Which of 9 crystals of space group P-4m2 reaches a band gap of 1.93 eV, within 0.08 eV? To answer this, I computed the band gap of one candidate at a time with PBEsol in FLEUR. I took the crystal structures from earlier relaxations performed with r2SCAN.

For all candidates the mean atomic mass is available beforehand. I list it in the following table.

| candidate | mean atomic mass (u) |
|---|---|
| Sr2CdSe2F2 | 69 |
| Pb2SeS | 131 |
| Mg2Cu2SnSb | 69 |
| MgCdSe2 | 74 |
| Ba2CdSe2F2 | 83 |
| Al2AsP | 40 |
| Be2SeS | 32 |
| Ca2SeS | 48 |
| Ca2CdSe2F2 | 56 |

Among crystals of space group P-4m2, a higher mean atomic mass has in earlier calculations mostly gone together with a smaller band gap, and I relied on this to choose the next candidate.

My first calculation was for Mg2Cu2SnSb, giving 0.00 eV. That is too low. Moving to a lower mean atomic mass, I calculated Be2SeS, whose mean atomic mass is 32 u, and found 2.37 eV. A straight line through the last two results puts the target at a mean atomic mass of about 39 u. Of the remaining candidates, Al2AsP comes closest, at 40 u, and it gave 1.14 eV. After three runs, the search ends without a match. The results so far, together with the rule that guided the search, place the wanted crystal at a mean atomic mass between 32 u and 40 u, yet none of the untried candidates falls in that interval. The closest value I obtained was 2.37 eV, for Be2SeS.